Which share of Y replaced by Ga gives Y2O3 (R-3c) the wanted lattice parameter a

The target was a lattice parameter a of 5.45 Å for Y2O3 (R-3c), within 0.04 Å, reached by varying the share of Y replaced by Ga. The calculations used PBE in CP2K 2026.2. Runs were possible only at 0, 25, 50, 75 and 100 %.

The search started at 0 %, which gave 5.81 Å. The search opened at an extreme setting. The value there exceeded the target, so the next run moved inward to 50 %, which yielded 5.47 Å. The tolerance was met at this point, and the search for 5.45 Å was complete.